Our aim was to tune the biaxial strain in the (0001) plane until the volume per atom of WMoS4 (P-6m2) came within 0.05 Å³ of 17.01 Å³. All runs were done in GPAW 26.7.0 with LDA. The runs were limited to -2, -1, 0, +1 and +2 %, so no other settings were available to us.

We started at +2 % and got 17.53 Å³. Since stretching a crystal usually gives it more volume and our value was too high, it made sense to try +1 % next. That run gave 17.26 Å³. A linear estimate based on the last two runs gives about +0.1 %. We ran 0 %, as close to that as possible, and obtained 16.99 Å³. This is close enough to 17.01 Å³, and we are done after three runs.

All of the runs described so far are summarised in the table below, in the order in which they were made.

```
strain (%)  volume per atom (Å³)
2                          17.53
1                          17.26
0                          16.99
```